Using LDA (VWN) in FLEUR MaX-R8.1, candidates from 15 crystals of space group R-3 are calculated in turn to find a band gap of 1.599 eV, within 0.200 eV. Geometries come from an earlier relaxation with PBEsol.

Candidates with their known mean atomic mass:

```
candidate  mean atomic mass (u)
AlInO3                       38
La2AlRuO6                    50
CaSnO3                       41
MgHfB2O6                     32
MgTiB2O6                     19
Sc2O3                        28
FeCo3S8                      41
GaInO3                       47
In6MoO12                     51
AlFeBi2O6                    60
ScInO3                       42
Ru3WO8                       51
In6WO12                      56
Li8HfO6                      22
Al2O3                        20
```

Earlier results for crystals of space group R-3 show that those with a higher mean atomic mass mostly have a smaller band gap. This guides the choice.

A first calculation for Li8HfO6 gives 5.323 eV. That is too high, so the next candidate should have a higher mean atomic mass: GaInO3, with 47 u, which gives 1.654 eV. Found after two runs: this crystal is within the tolerance of the target value.